# Screening crystals of space group P6_3/mmc that contain carbon for a crystal with a given mean nearest-neighbour distance

Suppose we need a crystal with a mean nearest-neighbour distance of 1.53 Å, within 0.01 Å, from a set of 11 crystals of space group P6_3/mmc that contain carbon. Calculations with r2SCAN in the unnamed plane-wave code are done for one candidate after another.

We already know the mean atomic mass of every candidate, as the table below shows.

| candidate | mean atomic mass (u) |
|---|---|
| Nb2GeC | 68 |
| V2GeC | 47 |
| Zr3C2 | 60 |
| Zr2SnC | 78 |
| Ti2GaC | 44 |
| TiTa2AlC2 | 77 |
| SiGe3C2 | 45 |
| ZrNb2C | 72 |
| C | 12 |
| V2SnC | 58 |
| Al2GeC | 35 |

For crystals of space group P6_3/mmc that contain carbon, a higher mean atomic mass mostly goes with a larger mean nearest-neighbour distance, as earlier results show. We use this to choose among the candidates. We begin with Ti2GaC, which gives 2.29 Å. The result is too high. Following the rule of thumb, we pick C, which has a lower mean atomic mass of 12 u, and obtain 1.54 Å. The result agrees with 1.53 Å within the tolerance, so this is the crystal that was sought.